### Screening sheets that contain germanium by electron affinity

The aim is to find, among 9 sheets that contain germanium, a crystal whose electron affinity is 5.1 eV within 0.1 eV. We use rev-vdW-DF2 in Quantum ESPRESSO and calculate one candidate at a time. The table below lists the band gap of each candidate, taken from earlier calculations.

```
candidate                     form  band gap (eV)
GeSnBi4Te8            single layer            0.7
Ge2Sb2S5     turned 180°, S over S            0.7
GeSnSe2                   4 layers            0.7
Ge2Bi3SbTe8           single layer            1.0
GeO                       5 layers            1.2
Ge2Sb2Se5             single layer            0.6
Ge2Bi2Se5                 2 layers            0.4
Ge2BrN                single layer            1.1
GeH                       3 layers            0.9
```

Earlier work on sheets that contain germanium shows that their electron affinities mostly fall as their band gaps grow, so the band gap of a candidate is a fair guide to its electron affinity. The search begins with GeH. Its calculated electron affinity is 4.2 eV. Too low, so we pick a smaller band gap. For Ge2Bi2Se5, with 0.4 eV, we get 5.0 eV. That meets the target: Ge2Bi2Se5, with 5.0 eV, found after two runs.